At what biaxial strain in the (110) plane does the mean nearest-neighbour distance of Be4AlCu (F-43m) come to 2.2320 Å, within 0.0040 Å? To answer this, we carried out CHGNet 0.3.0 calculations with the chgnet package. Runs could be performed only at -4.5, -3, -1.5 and 0 %.

Starting at 0 %, we obtain 2.2924 Å. At this point the value is too high. It is known that stretching a crystal usually moves its atoms apart. Following this, we chose -3 %, which gives 2.2339 Å. This value is close enough to the target of 2.2320 Å, and no further runs are needed.